**Pressure needed for Nb4VSe8 (P6_3/mmc) to reach a target lattice parameter a**

Calculations with PBEsol in the unnamed plane-wave code were run to find the pressure that brought the lattice parameter a of Nb4VSe8 (P6_3/mmc) to 6.7111 Å within 0.0080 Å. The calculations could be set up at 0, 2, 4 and 8 GPa and at no other settings.

A first calculation at 0 GPa returned 6.8620 Å. Because pressure usually shortens the lattice parameters, and because the value so far was too high, the search continued with 2 GPa. This run gave 6.8183 Å.

A straight line through the last two runs reached the target at about 6.9 GPa. The nearest available setting was 8 GPa, which gave 6.7096 Å. This was within the tolerance, and the search ended after three runs.